# Selecting among crystals of four elements by Young's modulus

We look for a crystal with a Young's modulus of 116.34 GPa, within 10.00 GPa, among 8 crystals of four elements. Candidates are calculated one at a time with SevenNet-l3i5, using SevenNet. The following table gives the mean nearest-neighbour distance of the candidates, based on earlier calculations.

```
candidate    structure  mean nearest-neighbour distance (Å)
TaAlPb2O6         Amm2                               2.1106
Ti3Ta3Al2C4       P3m1                               2.2695
Al2Ga5InP8         I-4                               2.3916
Hf3Al2W3C4        P3m1                               2.3111
Ba2HfMnO6       P4/mmm                               2.1873
Ti2Ta4C3N3       P-62m                               2.2268
ZrTaNb2N4         P3m1                               2.2236
Li2TaNbS6          R-3                               2.4627
```

The selection is guided by a trend seen in earlier results for crystals of four elements: a larger mean nearest-neighbour distance mostly comes with a lower Young's modulus. First, ZrTaNb2N4 is calculated, giving 380.92 GPa. This is too high, so the next candidate has a larger mean nearest-neighbour distance: Li2TaNbS6, whose mean nearest-neighbour distance is 2.4627 Å. It gives 77.84 GPa. A linear estimate from the last two results places the target near a mean nearest-neighbour distance of 2.4323 Å. The closest remaining candidate is Al2Ga5InP8 (2.3916 Å), which gives 98.52 GPa. A straight line through the last two results puts the target at a mean nearest-neighbour distance of about 2.3303 Å. Of the candidates left, Hf3Al2W3C4 comes nearest, at 2.3111 Å, and it gives 120.39 GPa. That value is close enough to 116.34 GPa, so this crystal is the one sought, found after four runs.